Our target is a density of 4.09 g/cm³ for Mg3GeO4 (Cm), within 0.02 g/cm³. We vary the biaxial strain in the (010) plane and calculate each setting with rev-vdW-DF2 in VASP 6.6.1. We restrict the search to -3, -1.5, 0, +1.5 and +3 %, since the setup allows runs at these settings only.

The first run, at +1.5 %, gives 3.91 g/cm³. The current value is too low, and stretching a crystal usually lowers its density. The next run therefore uses -1.5 % and returns 4.10 g/cm³. This is within the tolerance, so the search ends.